To find a crystal among 8 crystals of space group R-3m that contain tellurium with a minimum direct gap of 1.8 eV, within 0.1 eV, the candidates were calculated one by one with LAK, using VASP. The structures used here had previously been relaxed with PBEsol. The table below gives the mean atomic mass of every candidate, which was known beforehand.

<table>
<tr><th>candidate</th><th>mean atomic mass (u)</th></tr>
<tr><td>Pb5Te4Se</td><td>163</td></tr>
<tr><td>Pb5TeSe2S2</td><td>139</td></tr>
<tr><td>Pb2TeSe</td><td>155</td></tr>
<tr><td>Mg5TeS4</td><td>38</td></tr>
<tr><td>NaBiTe2</td><td>122</td></tr>
<tr><td>CdPb3Te4</td><td>156</td></tr>
<tr><td>TlBiTe2</td><td>167</td></tr>
<tr><td>Pb2TeS</td><td>144</td></tr>
</table>

For crystals of space group R-3m that contain tellurium, a higher mean atomic mass had mostly coincided with a smaller minimum direct gap in earlier results, so candidates were selected with this in mind.

1. The search began with Mg5TeS4, which gave 2.0 eV.
2. To bring the value down, the search moved to a higher mean atomic mass: NaBiTe2, with 122 u, gave 1.8 eV.

The search therefore ended with this crystal, which came within the tolerance of the target.